# Finding the biaxial strain in the (001) plane that gives Cd2SeS (P-4m2) the wanted density

Goal: find the biaxial strain in the (001) plane at which the density of Cd2SeS (P-4m2) is 5.17 g/cm³, give or take 0.01 g/cm³. The calculations are done with PBE in GPAW. Only a fixed set of settings is available for runs, namely -3.6, -2.4, -1.2 and 0 %.

Starting at -1.2 %, we get 5.08 g/cm³. So far the result is too low. The physics helps here: stretching a crystal usually lowers its density. Following that, we go to -3.6 %, which gives 5.17 g/cm³. That meets the target: at -3.6 % we get 5.17 g/cm³, close enough to 5.17 g/cm³. It took two runs in total.